Question: which of 10 point defects in crystals that contain germanium reaches a maximum gap near the Fermi level of 4.0 eV, within 0.1 eV? I answer it one calculation at a time, with PBE in VASP 6.6.1.

I start from the distances to the site's neighbours calculated earlier for each candidate.

```json
[
  {"candidate": "GeSnTeS", "crystal structure": "R3m", "defect": "Sb-doped, cell of 28 atoms", "mean distance to neighbours (Å)": 2.6606},
  {"candidate": "HfGeO4", "crystal structure": "I4_1/a", "defect": "25% Al", "mean distance to neighbours (Å)": 1.8131},
  {"candidate": "Hf3Ge3N8", "crystal structure": "R3", "defect": "S-doped, cell of 28 atoms", "mean distance to neighbours (Å)": 2.4229},
  {"candidate": "ZrGeO4", "crystal structure": "Pmn2_1", "defect": "Bi-doped, cell of 24 atoms", "mean distance to neighbours (Å)": 2.2182},
  {"candidate": "Si7Ge3", "crystal structure": "C2", "defect": "P-doped, cell of 30 atoms", "mean distance to neighbours (Å)": 2.3574},
  {"candidate": "SiGeSn2O8", "crystal structure": "Cmmm", "defect": "Sb-doped, cell of 24 atoms", "mean distance to neighbours (Å)": 2.0763},
  {"candidate": "Ge3N4", "crystal structure": "P6_3/m", "defect": "Bi-doped, cell of 28 atoms", "mean distance to neighbours (Å)": 2.1590},
  {"candidate": "Si2GeO6", "crystal structure": "C2", "defect": "Bi-doped, cell of 36 atoms", "mean distance to neighbours (Å)": 2.1084},
  {"candidate": "Si5Ge2Sn", "crystal structure": "R3m", "defect": "Sb-doped, cell of 32 atoms", "mean distance to neighbours (Å)": 2.6031},
  {"candidate": "Si3Ge3N8", "crystal structure": "R-3m", "defect": "Ga-doped, cell of 28 atoms", "mean distance to neighbours (Å)": 2.0384}
]
```

For point defects in crystals that contain germanium, I know from earlier results that the maximum gap near the Fermi level is mostly smaller when the distance to the site's neighbours is larger. I pick candidates accordingly.

1. I start with Sb-doped SiGeSn2O8. Its maximum gap near the Fermi level comes out at 0.5 eV.
2. Below target. The next choice is HfGeO4 with 25% Al, with a smaller distance to the site's neighbours of 1.8131 Å, giving 4.1 eV.

This crystal fits, which ends the search.